The question addressed here is at which biaxial strain in its plane the electron affinity of ZrPbBr6 (single layer) comes to 4.350 eV, allowing a deviation of 0.005 eV. Calculations with rSCAN, run in GPAW, are used to answer it. Structural relaxation was done in a separate, earlier step with r2SCAN, and the values here were computed on the resulting structures. Because runs are possible only at -3, -1.5, 0, +1.5 and +3 %, any setting outside this list lies beyond what the data set can address.

Starting at -1.5 %, the value obtained is 4.273 eV. This is too low, and a single run does not show which way to move, so a second run is made at +1.5 %, which gives 4.322 eV. From a straight line through the previous two points, the target should lie at about +3.2 %. The run at +3 %, the closest setting available, returns 4.350 eV. The result falls within the tolerance around the target 4.350 eV, which ended the search after three runs.